Finding the right pressure for a chosen net spin moment per atom in ThFe2 (cubic Laves)

At which pressure does the net spin moment per atom of ThFe2 (cubic Laves) reach 1.223 μB, to within 0.007 μB? Calculations with r2SCAN in VASP can answer that. The search is confined to 0, 3, 6, 9 and 12 GPa, as these are the only settings at which runs can be made.

The first run, at 0 GPa, gives 1.246 μB. With the first run at a limit of the range and its value too high, the remaining candidates all lie on one side. Trying 6 GPa next gives 1.183 μB. The last two points, joined by a straight line, suggest about 2.2 GPa. Taking the nearest setting, 3 GPa, the result is 1.209 μB. The search ends without a match. The settings 0 GPa and 3 GPa are neighbours, and the target of 1.223 μB lies between their results, yet neither comes within the tolerance. The closer of the two is 3 GPa, with 1.209 μB, and a straight line between the two results reaches the target at about 1.9 GPa.

The table below lists every run described above, in the order in which it was made.

| pressure (GPa) | net moment per atom (μB) |
|---|---|
| 0 | 1.246 |
| 6 | 1.183 |
| 3 | 1.209 |